Adjusting share of Sc replaced by In to reach a given lattice parameter c in YSc2N3 (Cmcm)

For YSc2N3 (Cmcm), the share of Sc replaced by In giving a lattice parameter c of 4.8082 Å, within 0.0100 Å, is located through r2SCAN calculations in the unnamed code. The available settings are limited to 0, 25, 50, 75 and 100 %. No other values can be run.

Starting at 50 % gives 4.7725 Å. The first value was too low. A run at 0 %, made to find the direction, gives 4.6653 Å. The last two runs, joined by a straight line, meet the target at roughly 67 %. The next run is at 75 %: 4.8096 Å. The target is met within the tolerance, which ends the search.